Matching a wanted elastic constant C12 within crystals that contain lead

Among 10 crystals that contain lead, one is sought whose elastic constant C12 is 119.69 GPa within 5.00 GPa. Calculations with PBEsol in the unnamed plane-wave code are run on one candidate after another. From earlier calculations, we already know the mean nearest-neighbour distance of every candidate. The table lists them.

| candidate | mean nearest-neighbour distance (Å) |
|---|---|
| Ti2Pb2O5 (P4/mmm) | 2.125 |
| ZrAl2PbO6 (P4/mmm) | 1.985 |
| La5Pb3Br (P6_3/mcm) | 3.238 |
| FeCo2Pb (Heusler) | 2.603 |
| SrHf2PbO6 (P4/mmm) | 2.221 |
| IrPb (NiAs type) | 2.766 |
| Ac2ZnPb (Heusler) | 3.452 |
| WPbS4 (I4_1/a) | 2.322 |
| TaFePb2O6 (P4/mmm) | 2.105 |
| Pb4Bi2O (I4/mmm) | 2.743 |

For crystals that contain lead, the mean nearest-neighbour distance and the elastic constant C12 have mostly moved in opposite directions in earlier results. So we pick candidates with that in mind. First up is Ti2Pb2O5, with an elastic constant C12 of 141.03 GPa. That is too high, so next is a crystal with a larger mean nearest-neighbour distance. This is WPbS4, at 2.322 Å, and it gives 36.89 GPa. The linear estimate is a mean nearest-neighbour distance of about 2.165 Å. SrHf2PbO6, whose mean nearest-neighbour distance is 2.221 Å, comes nearest and gives 83.50 GPa. After three runs, nothing fits. Judging from the results and the search rule, the mean nearest-neighbour distance we need should lie between 2.125 Å and 2.221 Å, and no candidate left to try has a value there. Nearest was Ti2Pb2O5, with 141.03 GPa.